Which of 11 crystals of space group P1 has a band gap of 1.048 eV, within 0.200 eV? The band gap is calculated with HSE06+D3(BJ) in VASP 6.6.1, one candidate at a time. The atomic positions and cell shapes come from an earlier relaxation with PBEsol.

To guide the search, we use the mean atomic mass of each candidate, which is already available:

```
candidate     mean atomic mass (u)
Si2Bi3PO14                    46.9
Ga4InAs2P3                    63.6
Si2As3PO14                    26.8
Na6AsPSe4S4                   43.0
AlGaInAs3                     72.7
SiGeO4                        27.5
GeO2                          34.9
AlGa2In3As6                   80.0
ZnCu2SnSe2S2                  66.7
Ga5InAs2P4                    61.4
Al3Ga2InAs6                   65.4
```

Among crystals of space group P1, a higher mean atomic mass mostly goes with a smaller band gap, according to earlier results. This helps us choose the next candidate.

Starting with SiGeO4, we find a band gap of 6.286 eV.

We are above the target, so we move to AlGa2In3As6, with a higher mean atomic mass of 80.0 u. Its result is 1.083 eV.

This is the crystal we were looking for, so the search ends after two runs.